Calculations with PBEsol, run in VASP 6.6.1, are made one candidate at a time to find which of 11 crystals that contain lithium reaches an isotopically pure lattice thermal conductivity at 300 K of 22.1 W/(m K), within 0.4 W/(m K).

Earlier calculations give the transverse speed of sound for every candidate, as shown in the table.

```
candidate      structure  transverse speed of sound (km/s)
LiAlC2O6             R-3                              4.31
Li2O        antifluorite                              5.94
Li2S        antifluorite                              4.47
Li6PIO5            F-43m                              3.41
LiSnBO4              I-4                              3.08
Li8Se3S            Pm-3m                              3.27
Li4BrN              R-3m                              3.36
Li2CuSb            F-43m                              2.67
BaCaLi2Bi2         P-3m1                              2.11
LiMgP       half-Heusler                              4.72
LiAlGeO4             I-4                              3.22
```

Among crystals that contain lithium, a higher transverse speed of sound mostly goes with a higher isotopically pure lattice thermal conductivity at 300 K, according to earlier results. The search uses this to choose the next candidate.

We start with BaCaLi2Bi2, which gives 2.2 W/(m K).

To bring the value up, the search moves to a higher transverse speed of sound. With 5.94 km/s, Li2O is chosen, and it gives 21.9 W/(m K).

The result is close enough to 22.1 W/(m K), so this crystal is the one the search was looking for.